# A search among crystals that contain zinc for a prescribed formation energy

The question addressed here is which of 14 crystals that contain zinc has a formation energy of -1.8701 eV/atom, within 0.1000 eV/atom. The formation energy is calculated with LDA in the unnamed plane-wave code, one candidate at a time. The table below lists the candidates together with their mean atomic masses, which are already known.

<table>
<tr><th>candidate</th><th>structure</th><th>mean atomic mass (u)</th></tr>
<tr><td>CeZn2</td><td>P6/mmm</td><td>90</td></tr>
<tr><td>ZnGa2SiO6</td><td>I4/m</td><td>33</td></tr>
<tr><td>Sc2ZnSiO6</td><td>I4/m</td><td>28</td></tr>
<tr><td>Zn7CuC2</td><td>P4/mmm</td><td>55</td></tr>
<tr><td>Zn5CdSe6</td><td>P3m1</td><td>76</td></tr>
<tr><td>Zn3CuO4</td><td>C2/m</td><td>40</td></tr>
<tr><td>Mg3Zn2CdSe6</td><td>P3m1</td><td>66</td></tr>
<tr><td>Zn2Cd2Te3Se</td><td>R3m</td><td>102</td></tr>
<tr><td>ZnPd3</td><td>P6_3/mmc</td><td>96</td></tr>
<tr><td>ZnHgPd6</td><td>P-6m2</td><td>113</td></tr>
<tr><td>ZnBe5O6</td><td>Cm</td><td>17</td></tr>
<tr><td>Zn5CdTe6</td><td>C222</td><td>100</td></tr>
<tr><td>ZnCdTeSe</td><td>R3m</td><td>96</td></tr>
<tr><td>MgZn4CdSe6</td><td>P3m1</td><td>73</td></tr>
</table>

In earlier results for crystals that contain zinc, the mean atomic mass and the formation energy mostly rise together: a higher mean atomic mass goes with a higher formation energy. This is used to select candidates. For CeZn2, the first candidate, the calculated formation energy is -0.2297 eV/atom. This is too high, so a crystal with a lower mean atomic mass is taken next: Zn3CuO4, whose mean atomic mass is 40 u. It gives -1.3026 eV/atom. The result lies above the target. Moving to a lower mean atomic mass, the next candidate is Sc2ZnSiO6, at 28 u, and it gives -2.9711 eV/atom. A straight line through the last two results puts the target at a mean atomic mass of about 36 u. Of those left, ZnGa2SiO6 comes nearest (33 u), and it gives -1.8744 eV/atom. This crystal is the one looked for, and no further candidates need to be examined.